### Search over biaxial strain in the (0001) plane for a target band gap in Zn2CdHgS4 (P3m1)

The target is a band gap of 1.66 eV for Zn2CdHgS4 (P3m1), within 0.01 eV. To find the biaxial strain in the (0001) plane that gives it, runs with HSE06 in VASP 6.6.1 were made. With PBE, the crystal structures had been relaxed prior to the calculations reported here. At present, runs can be set up at -3, -2, -1 and 0 % only.

Starting at 0 %, the calculation yields 1.69 eV. A value that is too high, from a first run at an extreme setting, leaves settings on one side only. Next in line was -1 %, which gave 1.66 eV. With this, the search is complete after two runs.